## Determination of the strain along [001] under uniaxial stress at which WO3 (ReO3 type) attains a prescribed density

The following question is considered: at which strain along [001] under uniaxial stress is a density of 7.097 g/cm³ obtained for WO3 (ReO3 type), within 0.010 g/cm³? It is answered by calculations with PBEsol in VASP. The settings open to calculation are restricted to -2, -1, 0, +1 and +2 %.

A value of 6.971 g/cm³ results from the first run, at 0 %.

The value obtained so far is too low. Since stretching a crystal usually lowers its density, the next run is made at -2 %, which gives 7.093 g/cm³.

The deviation from the target of 7.097 g/cm³ is within the tolerance, so the search stops here, after two runs in all.